# A search of crystals of two elements for a specified maximum zone-centre phonon frequency without LO shift

Among 10 crystals of two elements, one is sought whose maximum zone-centre phonon frequency without LO shift equals 137.87 cm⁻¹ within 10.00 cm⁻¹. The candidates are calculated one after the other with MACE-MPA-0 in MACE 0.3.16. For each candidate, the volume per atom has already been calculated. The values are as follows.

```json
[
  {"candidate": "YIr2", "structure": "cubic Laves", "volume per atom (Å³)": 18.2},
  {"candidate": "TaMo2", "structure": "CdI2 type", "volume per atom (Å³)": 16.4},
  {"candidate": "Ti2Ni", "structure": "P-3m1", "volume per atom (Å³)": 14.8},
  {"candidate": "NiPd3", "structure": "C2/c", "volume per atom (Å³)": 14.4},
  {"candidate": "V2Mo", "structure": "cubic Laves", "volume per atom (Å³)": 14.2},
  {"candidate": "VO2", "structure": "I4_1/amd", "volume per atom (Å³)": 11.6},
  {"candidate": "InTe", "structure": "rock salt", "volume per atom (Å³)": 31.2},
  {"candidate": "VAg3", "structure": "Cu3Au type", "volume per atom (Å³)": 17.7},
  {"candidate": "CoNi3", "structure": "Cmmm", "volume per atom (Å³)": 10.9},
  {"candidate": "WSi2", "structure": "I4/mmm", "volume per atom (Å³)": 13.5}
]
```

Among crystals of two elements, the maximum zone-centre phonon frequency without LO shift has in earlier results mostly fallen as the volume per atom rises, and the search is guided accordingly.

For V2Mo, the first candidate, the calculation gives 226.78 cm⁻¹. To lower the result, the search moves to a larger volume per atom: VAg3, with 17.7 Å³, gives 142.45 cm⁻¹. This crystal therefore satisfies the condition, and the search ends after two runs.